Which strain along [1-100] under uniaxial stress brings the volume per atom of Mg2ZnO3 (P-6m2) to 11.51 Å³? We accept results within 0.01 Å³. Each run is done with VASP at the PBE level. Only the settings -1.2, 0, +1.2 and +2.4 % are available for runs.

The search begins at +2.4 %, with a result of 11.57 Å³.

The last result is too high. The relevant physics is that stretching a crystal usually gives it more volume. 0 % lies on the side this suggests. Its result is 11.51 Å³. This matches 11.51 Å³ within the tolerance. No further runs are needed.